## Search over biaxial strain in the (0001) plane for a chosen bulk modulus in ScGaInN3 (P3m1)

At which biaxial strain in the (0001) plane does the bulk modulus of ScGaInN3 (P3m1) come to 184.19 GPa, within 1.00 GPa? Calculations with PBEsol in Quantum ESPRESSO are used to answer this. Calculations are available only at the following settings: 0, +0.75, +1.5 and +2.25 %.

The search begins at 0 %, which gives 204.01 GPa. The search proceeds to +1.5 % and obtains 183.74 GPa. This follows from the first run, made at the edge of the range, having returned too high a value, which left only one side to explore. That is close enough to 184.19 GPa, and no further runs are made. In total two runs were needed. An interpolation between the runs places exactly 184.19 GPa at about +1.467 %.